## Screening crystals that contain silicon for a specified band gap

Out of 15 crystals that contain silicon, the search looks for one with a band gap of 1.079 eV ± 0.200 eV. Each candidate is calculated in turn with HSEsol in the unnamed code. The geometries used here were obtained from an earlier relaxation with r2SCAN. The mean atomic mass of each candidate is already known and is listed below.

```json
[
  {"candidate": "Y2HfSiO7 (Cm)", "mean atomic mass (u)": 45.13},
  {"candidate": "Y2TiSiO7 (Cm)", "mean atomic mass (u)": 33.25},
  {"candidate": "SiGe (Cm)", "mean atomic mass (u)": 50.36},
  {"candidate": "Ru3MoSi2 (P4/mmm)", "mean atomic mass (u)": 75.89},
  {"candidate": "Zr3SiO8 (P4/mmm)", "mean atomic mass (u)": 35.81},
  {"candidate": "Si7SnC8 (P3m1)", "mean atomic mass (u)": 25.71},
  {"candidate": "TaWSi2Ge2 (Amm2)", "mean atomic mass (u)": 94.37},
  {"candidate": "WSi2C3 (P3m1)", "mean atomic mass (u)": 46.01},
  {"candidate": "Y2SiGeO7 (Cm)", "mean atomic mass (u)": 35.50},
  {"candidate": "HfSi2O6 (C222)", "mean atomic mass (u)": 36.74},
  {"candidate": "Y2ZrSiO7 (Cm)", "mean atomic mass (u)": 37.19},
  {"candidate": "SiGe2Sn (Pm)", "mean atomic mass (u)": 73.01},
  {"candidate": "ZrHfSi2O8 (C2/m)", "mean atomic mass (u)": 37.82},
  {"candidate": "HgSiSnO (R3m)", "mean atomic mass (u)": 90.85},
  {"candidate": "NiRuSi2 (Pmn2_1)", "mean atomic mass (u)": 53.98}
]
```

For crystals that contain silicon, earlier results indicate that mean atomic mass and band gap mostly move in opposite directions. Candidates with a higher mean atomic mass are therefore expected to have a smaller band gap. The first calculation, for Y2TiSiO7, yields 6.125 eV. To bring the result down, a crystal with a higher mean atomic mass is chosen, namely SiGe2Sn at 73.01 u, and it yields 0.259 eV. This result is too low. A crystal with a lower mean atomic mass is therefore next. This is NiRuSi2, with a mean atomic mass of 53.98 u. It gives 0.413 eV. Since the result is below target, SiGe is chosen for its lower mean atomic mass of 50.36 u. It gives 0.964 eV. This value lies within the tolerance, which identifies the crystal sought. The search stops after four runs.